# Screening films with (101) faces that contain molybdenum for a target work function

We looked for a crystal with a work function of 5.0 eV, give or take 0.1 eV, among 12 films with (101) faces that contain molybdenum. Candidates were calculated one by one with PBEsol in the unnamed plane-wave code.

Earlier calculations have already provided the mean nearest-neighbour distance for all candidates. They are:

```
candidate       crystal structure                    film  mean nearest-neighbour distance (Å)
TaMoN(101)                 P4/nmm                   8.6 Å                                2.114
CoNiMo2(101)                    –  8 Å, Ni at the surface                                2.530
CoIrMo2(101)                    –  8 Å, Ir at the surface                                2.568
TiTa4Mo5(101)              P4/mmm                   9.4 Å                                2.624
W4Mo3(101)                 I4/mmm                   9.3 Å                                2.618
CoRhMo2(101)                    –  8 Å, Rh at the surface                                2.555
VMo4Si2Ge(101)             I4/mcm                  10.8 Å                                2.515
CoMo(101)                  P4/mmm                   4.3 Å                                2.434
Ti2MoGe2(101)              P4/mbm                  12.3 Å                                2.519
Ta3WMo2(101)               P4/mmm                   9.1 Å                                2.677
TiNb2Mo3(101)              P4/mmm                  12.0 Å                                2.653
WMo8(101)                  I4/mmm                   8.9 Å                                2.606
```

Earlier results for films with (101) faces that contain molybdenum show that those with a larger mean nearest-neighbour distance mostly have a smaller work function. This helps decide which candidate to try next.

A first calculation for TiTa4Mo5(101) gives a work function of 4.0 eV. The result is below the target, so the next candidate should have a smaller mean nearest-neighbour distance. CoMo(101), with 2.434 Å, comes out at 4.9 eV. That fits, so the search stops with this crystal.